## The thickness of a film with (10-10) faces at which InP (wurtzite) reaches a given band gap

The task is to find the thickness of a film with (10-10) faces at which InP (wurtzite) has a band gap of 1.547 eV, within 0.040 eV. The runs use r2SCAN in VASP. A relaxation with PBEsol preceded these calculations. The set of possible settings is fixed. It consists of 3.6, 7.2, 10.8 and 14.4 Å.

The search begins at 3.6 Å, with a result of 2.109 eV. A value that is too high at an end setting leaves one direction open. The search takes that direction. 10.8 Å gives 1.430 eV.

The results at 3.6 Å and 10.8 Å bracket the target. So 7.2 Å is next. Result: 1.544 eV. The tolerance is met. The search stops here.